# Screening crystals of three elements for a target shear modulus

Calculations with PET-OMat-S in UPET 0.3.1 are run on one candidate at a time to find which of 12 crystals of three elements has a shear modulus of 44 GPa, within 5 GPa. The table sets out the mean nearest-neighbour distance of every candidate, as known from earlier calculations.

\begin{tabular}{lr}
\hline
candidate & mean nearest-neighbour distance (Å) \\
\hline
Ta2NbN3 (P-6m2) & 2.235 \\
LuTlSe2 (R-3m) & 2.960 \\
ZrAl2Sn (Pmm2) & 2.945 \\
LiCo3C (Pm-3m) & 2.013 \\
TaNbSe8 (P422) & 2.614 \\
B2PN (Cm) & 1.667 \\
CoNi5Cu2 (Pm) & 2.465 \\
WMoC (P3m1) & 2.121 \\
Cd2TeS (P-4m2) & 2.671 \\
Ti3MoGe2 (P-3m1) & 2.621 \\
Si3Sn4Pb (Cm) & 2.669 \\
Ta3SiGe5 (C2) & 2.647 \\
\hline
\end{tabular}

The choice is guided by earlier results for crystals of three elements: where the mean nearest-neighbour distance is larger, the shear modulus is mostly lower. First comes LiCo3C. Its shear modulus is 83 GPa. That is too high. The next candidate has a larger mean nearest-neighbour distance: Ta2NbN3 (2.235 Å), which gives 179 GPa. Ta2NbN3 runs against the expected trend and moves away from the target. Other factors besides the mean nearest-neighbour distance play a part. The search continues. As the value is above the target, ZrAl2Sn is chosen next for its larger mean nearest-neighbour distance of 2.945 Å. It yields 43 GPa. This crystal is the one sought, and the search ends.